At what biaxial strain in the (001) plane does the volume per atom of SrLaCuO4 (I4mm) come to 12.99 Å³, within a tolerance of 0.04 Å³? Calculations with r2SCAN in VASP 6.6.1 are used to find out. Calculations for this entry are available only at -3, -1.5, 0, +1.5 and +3 %.

A first calculation at 0 % returns 13.14 Å³. Given that stretching a crystal usually gives it more volume, a result that is too high calls for a move toward -1.5 %. The run there gives 12.96 Å³. The result lies within the allowed deviation from the target, so the search ends after two runs.